Among 11 crystals that contain titanium, I looked for one with a density of 3.127 g/cm³, within 0.200 g/cm³. I calculated the density with PET-OMat-S in UPET, one candidate at a time. The mean atomic mass of each candidate was already known. I list it below.

```
candidate   structure  mean atomic mass (u)
TiAl4            Immm                 31.16
Zr3HfTiN5        Imm2                 57.01
TiCoGe2        Pmn2_1                 63.02
TiPd3      Cu3Au type                 91.78
Ti4Ni3P8        P-4m2                 41.02
TiTaB4         P6/mmm                 45.34
TiNbAl2          R-3m                 48.68
HfTiO4           Pmmm                 48.39
TiTaWC3          C2/c                 74.78
ScTi2AgO6       I-42m                 34.46
TiTaAlC        P6_3mc                 66.95
```

Among crystals that contain titanium, the earlier calculations mostly pair a higher mean atomic mass with a higher density. I applied this rule only to crystals that contain titanium when choosing the next candidate. For the first candidate, TiCoGe2, I obtained 7.234 g/cm³. The result was above the target, so the next run was ScTi2AgO6, with its lower mean atomic mass of 34.46 u. It gave 5.172 g/cm³. Too high. I picked TiAl4 next, with a lower mean atomic mass of 31.16 u, and obtained 3.169 g/cm³. The value is close enough to 3.127 g/cm³, so this crystal is the one I wanted, found after three runs.